Target volume per atom within a set of crystals of space group P-3m1

We look for a crystal among 10 crystals of space group P-3m1 with a volume per atom of 16.7 Å³, to within 0.7 Å³. Each run covers one candidate, with PBE in the unnamed code.

Each candidate's mean atomic mass is known beforehand:

\begin{tabular}{lr}
\hline
candidate & mean atomic mass (u) \\
\hline
AgCl & 71.7 \\
VBe2P3 & 27.0 \\
NaZrO2 & 36.6 \\
Sc2Ga4S & 57.3 \\
MoTe2 & 117.0 \\
Mg2O5 & 18.4 \\
Pb8H & 184.3 \\
Pt3Ir4 & 193.4 \\
Be2H3 & 4.2 \\
LiRh2 & 70.9 \\
\hline
\end{tabular}

Earlier results for crystals of space group P-3m1 show that those with a higher mean atomic mass mostly have a larger volume per atom. This guides the choice.

NaZrO2 comes first and gives 12.7 Å³. The value falls short, so we choose a higher mean atomic mass. AgCl, with 71.7 u, gives 22.1 Å³. A straight line through the last two results meets the target at a mean atomic mass of about 51.5 u, so we calculate Sc2Ga4S, the nearest remaining at 57.3 u, and get 19.8 Å³. The search has ended without a match. The results so far and the search rule put the wanted mean atomic mass between 36.6 u and 57.3 u, but no untried candidate falls in that range. The closest result came from Sc2Ga4S, with 19.8 Å³.